# Strain along [010] under uniaxial stress as a means to set the mean nearest-neighbour distance of BaSrHfSnO6 (Pmmm)

This section finds the strain along [010] under uniaxial stress at which BaSrHfSnO6 (Pmmm) has a mean nearest-neighbour distance of 2.210 Å, within 0.001 Å. The runs use r2SCAN in the unnamed plane-wave code. The available runs are limited to -1.6, -0.8, 0, +0.8 and +1.6 %.

A first run is made at +1.6 %. The result is 2.228 Å. The result so far is too high. Since stretching a crystal usually moves its atoms apart, the next setting is 0 %. It gives 2.224 Å. The result moved the right way, not far enough. The search goes on to −0.8 %, which gives 2.218 Å. A linear estimate from the last two runs puts the target near −1.87 %. The closest available setting is −1.6 %, which gives 2.211 Å. That is within the tolerance, so no further run is needed.